The search seeks, among 9 crystals that contain tungsten, one with a density of 16.81 g/cm³ to within 0.30 g/cm³, calculating each candidate in turn with mBEEF in VASP. The candidates, with their known mean atomic mass:

| candidate | structure | mean atomic mass (u) |
|---|---|---|
| W6P5N | P-62m | 105.99 |
| TiAlWC | P-3m1 | 67.67 |
| HfWO4 | P-42_1m | 71.05 |
| TaAl2W5 | P-4m2 | 144.26 |
| TaNbWC3 | P3m1 | 82.29 |
| TaW2Mo | Heusler | 161.15 |
| W3Mo | Fm-3m | 161.87 |
| TiTaW2 | Heusler | 149.12 |
| VW3 | Fm-3m | 150.62 |

Earlier results for crystals that contain tungsten show that those with a higher mean atomic mass mostly have a higher density, which guides the choice of candidates. TiAlWC is taken first and gives 8.49 g/cm³. To raise the result, W3Mo, with a higher mean atomic mass of 161.87 u, is calculated next: 17.43 g/cm³. The last two results, joined by a straight line, point to a mean atomic mass near 155.34 u. Among those left, VW3 at 150.62 u is closest, and it gives 16.86 g/cm³. This crystal is therefore the one sought, and the search ends.